Calculations with LDA in SIESTA 5.4.2 seek the biaxial strain in the (0001) plane at which the mean nearest-neighbour distance of MoS2 (P6_3/mmc) equals 2.412 Å, within 0.002 Å. The possible settings are -3, -1.5, 0, +1.5 and +3 %. Values between them were not calculated.

At 0 %, the first result is 2.390 Å.

The last result was too low. In general, stretching a crystal usually moves its atoms apart. This led to +3 % as the next setting, with a result of 2.411 Å. This is close enough to the target. The search took two runs in all.